Target effective hole mass 0.6 mₑ, tolerance 0.1 mₑ, among 12 crystals of three elements. Calculations one candidate at a time, AM05 in SIESTA. The structures used here were first relaxed with r2SCAN.

Band gap of each candidate, from earlier calculations:

| candidate | structure | band gap (eV) |
|---|---|---|
| WPbO4 | P2_13 | 4.4 |
| Ba3SeS2 | P-3m1 | 2.3 |
| LaSc3O6 | Imm2 | 3.5 |
| Ba3In2O6 | I4/mmm | 1.0 |
| ZnGeP2 | I-42d | 1.2 |
| Si4Ge5Sn | I-4 | 0.6 |
| In3AsP2 | Cc | 0.4 |
| HfZnN2 | I4_1/amd | 1.0 |
| In2Ge3O6 | I4/mmm | 0.6 |
| Zr3HfO8 | C2/m | 3.5 |
| HfSi3O8 | C2/m | 3.3 |
| AlGa4P5 | R3m | 1.6 |

Earlier results for crystals of three elements show that a larger band gap mostly goes with a larger effective hole mass. This guides the choice of the next candidate.

1. For Si4Ge5Sn, calculated first, the result is 0.1 mₑ.
2. A larger band gap should raise the result. Candidate ZnGeP2 (1.2 eV) gives 0.2 mₑ.
3. Since the value is below the target, AlGa4P5 follows, with its larger band gap of 1.6 eV. It gives 0.2 mₑ.
4. Being below the target, this result points to a crystal with a larger band gap. Ba3SeS2, whose band gap is 2.3 eV, gives 0.5 mₑ.

The target was 0.6 mₑ, and this crystal meets it. Search stopped after four runs.